For ZrTi2FeNi2 (P2_1/m), which biaxial strain in the (001) plane gives a volume per atom of 13.82 Å³, within 0.02 Å³? We answer this with calculations in VASP, using PBEsol. A run may be requested at -1, 0, +1 and +2 %, but not at any other setting.

We begin at 0 %, which gives 13.96 Å³.
As things stand the result is too high. We know that stretching a crystal usually gives it more volume, and this points towards −1 %. That setting gives 13.83 Å³.
This is within the tolerance of the target, and the search is complete.